A search among crystals of space group R3m for a chosen density

Using PET-OMat-S in UPET, I calculated the density for one candidate at a time, to find which of 9 crystals of space group R3m reaches 6.19 g/cm³ within 0.20 g/cm³. Each candidate's mean atomic mass, known in advance, is given below:

| candidate | mean atomic mass (u) |
|---|---|
| Mn2CoAgSb2 | 87 |
| Al4Ga3As2N5 | 38 |
| ZrTaNbVC4 | 58 |
| SrTiNi2Bi2 | 112 |
| KBS2 | 29 |
| AlTlSeS | 86 |
| Ca2LiPt | 71 |
| TiVCN | 31 |
| NbCrSiC | 46 |

To choose the next candidate, I relied on earlier results for crystals of space group R3m: those with a higher mean atomic mass mostly show a higher density.

The first calculation, for Mn2CoAgSb2, gave 7.48 g/cm³. As the value was too high, I moved to ZrTaNbVC4, whose mean atomic mass of 58 u is lower. It gave 8.65 g/cm³. The result for ZrTaNbVC4 moved away from the target, against the rule of thumb, so the mean atomic mass is evidently not all that counts. I continued the search nonetheless. To bring the value down, the next crystal needed a lower mean atomic mass. I took KBS2, with 29 u, and the result was 2.32 g/cm³. Joining the last two results by a straight line suggests a mean atomic mass of about 47 u. I took NbCrSiC (46 u), the nearest of those left, and obtained 6.07 g/cm³. That result identifies the crystal I was looking for, and no further candidates were examined.